# Target maximum zone-centre phonon frequency without LO shift among crystals that contain tin

The search covers 11 crystals that contain tin and looks for a maximum zone-centre phonon frequency without LO shift of 772 cm⁻¹ within 20 cm⁻¹. Each candidate is calculated in turn with MACE-MPA-0 in MACE. Known mean atomic mass for all candidates:

| candidate | mean atomic mass (u) |
|---|---|
| SiGeSn2S8 (Imm2) | 50 |
| Sr2HfSnO6 (Fm-3m) | 57 |
| BaAl2SnO6 (I-42m) | 41 |
| Ba2Sn2Te3Se3 (P-6m2) | 113 |
| CaCdSn6S8 (P-42m) | 70 |
| TiSnPb2O6 (Imm2) | 68 |
| Ca2TiSnO6 (I4/m) | 34 |
| Si6GeSn2C7 (P3m1) | 35 |
| Zn3SnO4 (P4/mmm) | 47 |
| BaSn2PbO6 (Pm) | 68 |
| Sc2CoSn (P4/mmm) | 67 |

In earlier results on crystals that contain tin, mean atomic masses and maximum zone-centre phonon frequencies without LO shift mostly move in opposite directions, a higher mean atomic mass going with a lower maximum zone-centre phonon frequency without LO shift. The search relies on this.

Starting with Sc2CoSn, the result is 221 cm⁻¹.

This is too low, so the next candidate has a lower mean atomic mass: Ca2TiSnO6, with 34 u. It gives 770 cm⁻¹.

This crystal is the match, found after two runs.